The question: which of 10 crystals that contain zinc has an effective electron mass of 0.320 mₑ, within 0.020 mₑ? The effective electron mass is calculated with PBE in VASP, for one candidate at a time.

We start from known values. Earlier calculations give the band gap listed here for each candidate.

| candidate | structure | band gap (eV) |
|---|---|---|
| Zn2CdTe3 | Cmc2_1 | 0.899 |
| Zn5CdO6 | P-4m2 | 0.339 |
| MgZn3Te4 | P-43m | 1.237 |
| ZnHgSiTe4 | I-4 | 1.047 |
| MgZnIn4S8 | F-43m | 1.292 |
| Zn2CdSnTe2Se2 | Cmm2 | 0.388 |
| Ba2ZnCdSe2O2 | Pm | 0.503 |
| MgHfZn3O6 | R3m | 1.736 |
| ZnH2SeO5 | C2/c | 2.707 |
| K2ZrZnSe4 | F-43m | 1.281 |

Among crystals that contain zinc, a larger band gap mostly goes with a larger effective electron mass. We use this to choose the next candidate.

The first candidate is Ba2ZnCdSe2O2. Its effective electron mass comes out at 0.285 mₑ.

The value falls short. We choose Zn2CdTe3 next, since its band gap, 0.899 eV, is larger. It gives 0.071 mₑ.

This goes the wrong way. Zn2CdTe3 breaks the rule of thumb, which shows that the band gap alone does not decide. The search continues. A larger band gap should bring the value up. So we try MgHfZn3O6, at 1.736 eV. The result is 0.328 mₑ.

That is the crystal we wanted. It took three runs.